# Finding the strain along [0001] under uniaxial stress at which SrIn2SbP (P6_3mc) reaches a chosen volume per atom

The question here is at which strain along [0001] under uniaxial stress the volume per atom of SrIn2SbP (P6_3mc) reaches 30.256 Å³, within 0.010 Å³. Calculations with PET-MAD-S 1.6 in UPET 0.3.1 answer it. Keep in mind that we can only run the calculations at 0, +0.5, +1 and +1.5 %, so the answer has to be one of those settings.

At 0 %, the starting point, the result is 30.194 Å³. The current result is too low, and stretching a crystal usually gives it more volume. Putting those two together, the next setting to try was +0.5 %. It gave 30.250 Å³. That is close enough to 30.256 Å³, so no further runs were needed.